We seek, among 11 silicon-doped crystals that contain phosphorus, a crystal whose substitution energy equals 0.9 eV to within 0.1 eV. Each candidate is computed in turn with PET-OMat-S+D3(BJ) in UPET 0.3.1. Previously calculated values of the change in volume per atom for all candidates are collected in the table that follows.

| candidate | crystal structure | defect | change in volume (%) |
|---|---|---|---|
| AlGaIn2P4 | P3m1 | Si-doped, cell of 32 atoms | −0.6 |
| ZnSnP2 | I-42d | Si-doped, cell of 32 atoms | −2.2 |
| In3SbAsP | Pm | Si-doped, cell of 24 atoms | −0.5 |
| Al5In2As4P3 | R3m | Si-doped, cell of 42 atoms | 0.8 |
| Al5B2As5P2 | R3m | Si-doped, cell of 42 atoms | −0.6 |
| In5BP2N4 | P3m1 | Si-doped, cell of 36 atoms | −2.3 |
| AlGa3P4 | P-43m | Si-doped, cell of 32 atoms | −0.8 |
| Al2GaB3P3N3 | P-62m | Si-doped, cell of 36 atoms | −2.7 |
| AlGa4P5 | R3m | Si-doped, cell of 30 atoms | 1.0 |
| GaAlP2 | P-4m2 | Si-doped, cell of 32 atoms | −0.9 |
| GaInSbP | P3m1 | Si-doped, cell of 32 atoms | 0.1 |

Guided by earlier results for silicon-doped crystals that contain phosphorus, in which a larger change in volume per atom mostly accompanies a higher substitution energy, the search picks candidates accordingly.

First in line is Si-doped Al2GaB3P3N3, with a substitution energy of −0.4 eV. A larger change in volume per atom is needed, and Si-doped GaAlP2 (−0.9 %) is calculated next, returning 0.6 eV. Following a straight line through the last two results points to a change in volume per atom of roughly −0.4 %. The nearest candidate, Si-doped In3SbAsP with −0.5 %, gives 1.2 eV. Next is Si-doped AlGa3P4, whose change in volume per atom of −0.8 % is smaller. Its result is 0.9 eV. This crystal is the one sought, and the search ends after four runs.